Setting the biaxial strain in the (100) plane to reach a target band gap in Si3Ge3N8 (C2)

The aim was a band gap of 2.930 eV for Si3Ge3N8 (C2), within 0.020 eV, by varying the biaxial strain in the (100) plane. Calculations used PBEsol in Quantum ESPRESSO. Only 0, +1.5, +3 and +4.5 % are available as settings for the runs.

The run at +3 % gives 2.711 eV. This is too low. To find the direction, we made a second run at +4.5 %, which gives 2.529 eV. A straight line through the last two runs reaches the target at about +1.2 %. The nearest available setting is +1.5 %, which gives 2.848 eV. The step was in the right direction but too short. A run at 0 % gives 2.927 eV. The search stops here, since the result matches 2.930 eV within the tolerance.